NbAlPb2O6 (P4/mmm): the biaxial strain in the (100) plane that gives a band gap of 0.81 eV within 0.01 eV is sought. Each run uses PBE in GPAW 26.7.0. Runs are possible only at -1, 0, +1 and +2 %.

The starting run, at +1 %, yields 0.99 eV.

Result too high, direction unknown. At 0 %: 0.91 eV.

The last two runs put the target at about −1.3 % on a straight line. The closest setting, −1 %, gives 0.82 eV.

That meets the target of 0.81 eV within tolerance. Search closed after three runs.